For AlAg (WC type), we want a volume per atom of 17.0 Å³ (within 0.2 Å³) and ask which share of Al replaced by In gives it. Calculations with PBE in VASP were used to find out. Our choice was restricted to the settings we could actually run, which were 0, 25, 50, 75 and 100 %.

The run at 50 % comes out at 19.3 Å³. The result is too high. With only one point the direction is unclear, so we checked 100 % as well: 21.4 Å³.

The direction was wrong. On the other side, at 0 %, the result is 16.9 Å³. That lies within the tolerance of the target, so no more runs are needed. Interpolated from our runs, the setting for exactly 17.0 Å³ is about 2.1 %.